The aim was to find the strain along [001] under uniaxial stress at which the mean nearest-neighbour distance of Ti3PtSi4 (Pm) reached 2.461 Å within 0.001 Å. This was determined from PBEsol calculations in VASP. The grid of settings comprised -1.5, -0.75, 0, +0.75 and +1.5 % only.

The search began at 0 %, where the value was 2.463 Å.
The value was too high. To establish which way to proceed, a second run was carried out at +0.75 %, with the result 2.461 Å.
This lay close enough to the target of 2.461 Å, and the search stopped after two runs.